The aim is to identify, among 8 crystals of space group I-4m2 that contain phosphorus, a crystal whose band gap is 0.668 eV to within 0.030 eV. Candidates are calculated one after another with r2SCAN+D4 using VASP 6.6.1. All calculations start from structures previously relaxed with r2SCAN.

The candidates and their known mean atomic mass are as follows.

```json
[
  {"candidate": "Ga2InAs2P", "mean atomic mass (u)": 72.5},
  {"candidate": "In2BBi2P", "mean atomic mass (u)": 114.9},
  {"candidate": "Ga2InBi2P", "mean atomic mass (u)": 117.2},
  {"candidate": "Al5As3P2", "mean atomic mass (u)": 42.2},
  {"candidate": "In3SbP2", "mean atomic mass (u)": 88.0},
  {"candidate": "Ga2InSb2P", "mean atomic mass (u)": 88.1},
  {"candidate": "AlIn2Bi2P", "mean atomic mass (u)": 117.6},
  {"candidate": "In3AsP2", "mean atomic mass (u)": 80.2}
]
```

In earlier results for crystals of space group I-4m2 that contain phosphorus, the band gap was mostly smaller when the mean atomic mass was higher. This tendency is used to select among the candidates.

The first candidate is In3SbP2, with a band gap of 0.291 eV.

Since the result is below target, Ga2InAs2P is chosen for its lower mean atomic mass of 72.5 u. It gives 0.838 eV.

The straight line through the two most recent results reaches the target at a mean atomic mass of about 77.3 u. In3AsP2, whose mean atomic mass of 80.2 u is nearest, yields 0.682 eV.

With this result the target of 0.668 eV is met within the tolerance, and this crystal is therefore the answer.